The aim was a density of 6.707 g/cm³ for Zr3Hf3Al6C10 (P3m1), within 0.020 g/cm³, by varying the biaxial strain in the (11-20) plane. Calculations used r2SCAN in VASP. Only 0, +1.5, +3 and +4.5 % are available as settings for the runs.

We started at 0 %. This gives 6.862 g/cm³. It is known that stretching a crystal usually lowers its density. The result so far was too high, so the next setting was +3 %. This gave 6.550 g/cm³. The linear estimate is +1.5 %. The nearest setting we can use is +1.5 %. It gives 6.705 g/cm³. This is within the tolerance, and the search ends.

The following table gives every run, in the order in which it was carried out.

| strain (%) | density (g/cm³) |
|---|---|
| 0 | 6.862 |
| 3 | 6.550 |
| 1.5 | 6.705 |